Which of 9 crystals that contain nitrogen has an elastic constant C12 of 236.97 GPa, within 5.00 GPa? Candidates were calculated one at a time using SevenNet-0 in SevenNet 0.13.0. The volume per atom of each candidate was already known from earlier calculations and is listed below.

```
candidate          volume per atom (Å³)
ZrMoCN (R3m)                       11.2
YGaN2 (R-3m)                       12.2
Mg3CdN (Pm-3m)                     17.2
HfTi2Nb2N5 (R3m)                   10.6
TaNb5C3N3 (P-62m)                  11.2
Ti4W2CN (P-3m1)                    13.3
YAl4N5 (R-3m)                       9.8
YScN2 (P4/mmm)                     13.3
HfTiN2 (P4/mmm)                    10.7
```

The candidates were ordered using a trend found in earlier results for crystals that contain nitrogen: those with a larger volume per atom mostly had a lower elastic constant C12.

Run one was done for Ti4W2CN and gave 187.03 GPa.

To bring the value up, a smaller volume per atom was needed. TaNb5C3N3, at 11.2 Å³, was calculated and returned 239.52 GPa.

This crystal matched the requirement, and the search ended after two runs.